## Pressure needed to reach a target lattice parameter b for W4Si3Ge5 (Imm2)

For W4Si3Ge5 (Imm2), runs with PBEsol in GPAW 26.7.0 search for the pressure that brings the lattice parameter b to 9.060 Å, within 0.010 Å. At settings other than 0, 5, 10 and 15 GPa, no runs can be done.

The search begins at 10 GPa, with a result of 9.114 Å. So far the result is too high. Because pressure usually shortens the lattice parameters, the search turns to 15 GPa. The run there gives 9.054 Å.

This falls within the tolerance, so the search for 9.060 Å ends with two runs. Exactly 9.060 Å would correspond, by interpolation, to about 14.50 GPa.